To find the share of Bi replaced by Sb that gives NiBi (NiAs type) a lattice parameter a of 4.206 Å within 0.010 Å, I ran PBE calculations in SIESTA 5.4.2. The setup allows runs at 0, 16.7, 50, 83.3 and 100 % and at no other settings.

I started at 50 %, which gives 4.097 Å. That is too low, and one run does not show which way to go, so the second run is at 16.7 %. It gives 4.172 Å. A linear estimate through the last two runs gives about 2 %. 0 % is the nearest setting there, with 4.206 Å. This lies within the tolerance of the target, which ends the search.